At which biaxial strain in the (10-10) plane does the mean nearest-neighbour distance of SiO2 (P6_222) reach 1.5922 Å, within 0.0007 Å? Calculations with non-SCC DFTB in DFTB+ answer this. Only the settings -2, -1, 0, +1 and +2 % are available for runs.

At 0 %, the first calculation gives 1.5891 Å. The value is too low, and stretching a crystal usually moves its atoms apart. The next setting is therefore +2 %, with a result of 1.5959 Å. From a straight line through the last two results, the target lies near +0.9 %. At +1 %, the closest available setting, the result is 1.5924 Å. That is close enough to 1.5922 Å, and no further runs are made.